**Finding the share of Al replaced by In at which AlSiCN (P3m1) reaches a set volume per atom**

Search over share of Al replaced by In for AlSiCN (P3m1). Target volume per atom: 11.1 Å³ within 0.1 Å³. Each run is a PBEsol calculation in VASP. The available settings are 0, 33.3, 66.7 and 100 %. No others can be run.

At 100 %, the first calculation gives 12.5 Å³.

Run one was at an extreme setting. The value was above the target. Only one direction is left to search. 33.3 % was tried next. Result: 11.1 Å³.

This lies within the tolerance. The search ends.